### Strain along [010] under uniaxial stress as a means of setting the band gap of ZrTi2GeO8 (P2)

At which strain along [010] under uniaxial stress does the band gap of ZrTi2GeO8 (P2) reach 4.17 eV, within 0.01 eV? This was determined by HSE06 calculations in VASP 6.6.1. All calculations start from structures relaxed with PBE. Calculations are available only at -1.5, 0, +1.5 and +3 %.

At -1.5 %, the initial calculation yields 4.30 eV.

The value from the first run, taken at an end of the range, was too high. Since the search cannot go further in that direction, it proceeds to +1.5 %, where the value is 4.22 eV.

The last two runs, joined by a straight line, point to approximately +3.4 %. At +3 %, the closest available setting, the value is 4.17 eV.

This value meets the target within the tolerance, and the search is therefore complete.